# Finding the biaxial strain in the (001) plane at which Pt (fcc) reaches a target volume per atom

At which biaxial strain in the (001) plane does the volume per atom of Pt (fcc) reach 15.558 Å³, within 0.009 Å³? Calculations with PBE in VASP answer this. Runs can only be done at -1.5, -1, -0.5 and 0 %. Nothing in between is available.

We start at 0 % and obtain 15.620 Å³. So far the result is too high. It is known that stretching a crystal usually gives it more volume. This points to -1 % as the next setting, and it gives 15.534 Å³. The linear estimate from the last two runs puts the target near -0.72 %. We run at -0.5 %, the closest setting, and obtain 15.579 Å³. The search ends without a setting inside the tolerance. 15.558 Å³ falls between the results for -1 % and -0.5 %. Closest: -0.5 %, with 15.579 Å³. Interpolating linearly between the two gives roughly -0.73 %.